The task is to find, among 14 crystals that contain scandium, a crystal with a maximum zone-centre phonon frequency without LO shift of 543 cm⁻¹ to within 20 cm⁻¹. Each candidate is calculated in turn with SevenNet-0 in SevenNet 0.13.0.

Earlier calculations provide the volume per atom for every candidate, as summarised below.

```
candidate,structure,volume per atom (Å³)
YScAl2O6,R3,10.309
Sc2GaInSe6,R3,24.570
Sc2O3,R3m,12.570
LaSc2TiO6,P-3m1,13.537
Sc3C2Br,P-3m1,15.673
LaYSc2O6,R32,13.215
ScAlIn2O4,P-3m1,13.841
ScIn3N4,P3m1,15.666
ScTaO4,Cmmm,12.245
ScAu7Pt,Imm2,17.911
LaScAl2O6,I-42m,10.390
Sc4Se3O3,P2/m,19.377
Sc2AlGaO6,R3,10.541
Sc4HgPb,P-6m2,23.482
```

Since earlier results for crystals that contain scandium show a larger volume per atom mostly accompanying a lower maximum zone-centre phonon frequency without LO shift, the search among them relied on this tendency. The first candidate is ScTaO4, whose maximum zone-centre phonon frequency without LO shift comes out as 764 cm⁻¹. With the result too high, the search moves to ScAu7Pt, whose volume per atom of 17.911 Å³ is larger, and obtains 191 cm⁻¹. A linear estimate from the last two results places the target near a volume per atom of 14.430 Å³, so we take ScAlIn2O4, the closest remaining candidate at 13.841 Å³, which yields 569 cm⁻¹. The result is above the target, so ScIn3N4, with a larger volume per atom of 15.666 Å³, is calculated next and gives 565 cm⁻¹. To bring the result down, we choose a crystal with a larger volume per atom, Sc3C2Br at 15.673 Å³, which gives 554 cm⁻¹. The search thus ends with this crystal as the one that was sought.